We sought, among 11 crystals of space group P4/nmm that contain oxygen, a crystal with a density of 6.429 g/cm³ to within 0.100 g/cm³. Candidates were calculated one after another with vdW-DF-cx using SIESTA 5.4.2. The following table gives the known mean atomic mass of each candidate.

```json
[
  {"candidate": "LaIO", "mean atomic mass (u)": 93.94},
  {"candidate": "CuGeO2", "mean atomic mass (u)": 42.04},
  {"candidate": "BaO", "mean atomic mass (u)": 76.66},
  {"candidate": "YClO", "mean atomic mass (u)": 46.79},
  {"candidate": "SnO", "mean atomic mass (u)": 67.35},
  {"candidate": "MgPbO2", "mean atomic mass (u)": 65.88},
  {"candidate": "Bi2S2O", "mean atomic mass (u)": 99.62},
  {"candidate": "ZnGeO2", "mean atomic mass (u)": 42.50},
  {"candidate": "LiLaSO", "mean atomic mass (u)": 48.48},
  {"candidate": "LiBiSO", "mean atomic mass (u)": 65.99},
  {"candidate": "BiBrO", "mean atomic mass (u)": 101.63}
]
```

Earlier results for crystals of space group P4/nmm that contain oxygen show that those with a higher mean atomic mass mostly have a higher density. This trend was used to guide the choice among the candidates.

The calculation for YClO, taken first, gives 4.707 g/cm³. With the value below the target, the search moved to BaO, a crystal with a higher mean atomic mass (76.66 u), which gives 6.428 g/cm³. With the tolerance met, this crystal is identified as the one sought.